Finding a target effective hole mass among crystals that contain germanium

Using TASK in GPAW, we calculate the effective hole mass of 12 crystals that contain germanium one by one until a value of 1.575 mₑ, within 0.060 mₑ, is found. The atomic positions and cell shapes had already been relaxed with r2SCAN before the present calculations.

As a starting point, earlier calculations supply the band gap of each candidate, summarised below.

| candidate | band gap (eV) |
|---|---|
| SiGe2SnO8 (P-1) | 3.484 |
| MgGeO2 (R-3m) | 1.516 |
| CsGeCl3 (cubic perovskite) | 1.360 |
| TiGeSn2O8 (Cmm2) | 2.802 |
| Cd2SiGeN4 (I-4) | 2.244 |
| CsGeI3 (cubic perovskite) | 0.715 |
| Cu4Hg2GeSnS8 (Amm2) | 0.512 |
| ZrSi2Ge4SnO16 (Cm) | 3.650 |
| Ca2SiGeN4 (I-4) | 5.280 |
| SiGe2SnO8 (Pm) | 3.415 |
| MgHfCdGeO6 (R3) | 4.695 |
| Ba2SiGeN4 (I-4) | 3.483 |

To guide the choice, we rely on earlier results for crystals that contain germanium: in these, a larger band gap is mostly found together with a larger effective hole mass.

The search opens with SiGe2SnO8 (P-1), which gives 1.413 mₑ.

To raise the value, the next candidate is ZrSi2Ge4SnO16, with a larger band gap, namely 3.650 eV. Its result is 1.438 mₑ.

Too low. Following the rule of thumb, we move to a larger band gap and calculate MgHfCdGeO6 (4.695 eV), which gives 1.935 mₑ.

At this point the search has come up empty. Read through the rule that steered the search, the results so far suggest that the crystal we want should have a band gap between 3.650 eV and 4.695 eV. None of the candidates we have not yet tried has a value in that window. Of all the crystals computed, ZrSi2Ge4SnO16 came closest, at 1.438 mₑ.